# A search over thickness of a film with (11-20) faces for a target mean nearest-neighbour distance of MgO (wurtzite)

We determine the thickness of a film with (11-20) faces for which the mean nearest-neighbour distance of MgO (wurtzite) equals 1.9408 Å within 0.0020 Å, and we do so by running r2SCAN+D4 calculations in the unnamed code. The calculations are possible at 6.6, 9.9, 13.2 and 16.5 Å and at no other setting.

At 16.5 Å, our first run yields 1.9458 Å. I start at one end of the range, and the result is too high. This leaves settings on one side only. With 9.9 Å, the value becomes 1.9319 Å.

Since the results at 9.9 Å and 16.5 Å bracket the target, we choose 13.2 Å, which lies between them, and obtain 1.9406 Å. This meets the target of 1.9408 Å within the tolerance, and the search finishes after three runs.